## FeNi (P4/mmm) and pressure: a step-by-step search for a wanted volume per atom

Our question is at what pressure the volume per atom of FeNi (P4/mmm) reaches 10.671 Å³, allowing a tolerance of 0.010 Å³. To answer it, we run calculations with PBEsol in VASP. Only 0, 1.5, 3 and 6 GPa are available as settings for the runs, and any answer must be chosen from among them.

A first run at 0 GPa gives us 10.749 Å³.

Since the result so far is too high and since pressure lowers the volume per atom, the sensible next step is 3 GPa. Running it gives 10.595 Å³.

Using a straight line through the last two points, we estimate that the target lies at about 1.5 GPa. The run at 1.5 GPa, the nearest available setting, yields 10.670 Å³.

The result lies within the tolerance, which means the search is finished. Reaching 10.671 Å³ took three runs.